To identify which of 10 crystals that contain potassium has a band gap of 3.496 eV within 0.100 eV, we calculate the candidates one at a time with HSE06@PBE in GPAW 26.7.0. The calculations start from structures relaxed with PBEsol. For every candidate, the mean atomic mass is already known and appears in the following table.

| candidate | structure | mean atomic mass (u) |
|---|---|---|
| K2CaZnF6 | P4/mmm | 29.76 |
| KBiS2 | R-3m | 78.05 |
| K2AgBiI6 | Fm-3m | 115.64 |
| K2PtCl6 | P4/mnc | 54.00 |
| KNaH2O2 | Pm | 16.02 |
| RbKNb2O6 | Amm2 | 40.64 |
| K2NbSbO6 | Pmm2 | 38.89 |
| RbKHg2F6 | P4/mmm | 63.97 |
| RbKH2 | P4/mmm | 31.65 |
| K7LiS4 | P-43m | 34.07 |

For crystals that contain potassium, earlier results link a higher mean atomic mass to a smaller band gap in most cases, which directs the search. For RbKHg2F6, the first candidate, we obtain a band gap of 2.390 eV. Since the result is too low, the next candidate has a lower mean atomic mass. For RbKNb2O6 (40.64 u), we obtain 3.463 eV. This crystal is the one sought, and the search ends.